At which biaxial strain in the (001) plane does the density of Hf4P4C (I4/mmm) reach 7.009 g/cm³, within 0.010 g/cm³? Calculations with PBEsol in VASP 6.6.1 answer this. Settings other than -3.6, -2.4, -1.2 and 0 % are not available.

The first run, at 0 %, gives 6.809 g/cm³. Because stretching a crystal usually lowers its density, a value that is too low calls for a move to -2.4 %. That setting gives 6.931 g/cm³.

A straight line through the last two runs reaches the target at about -3.9 %. The nearest available setting, -3.6 %, gives 7.005 g/cm³. The result is within the tolerance, so the search stops here, after three runs.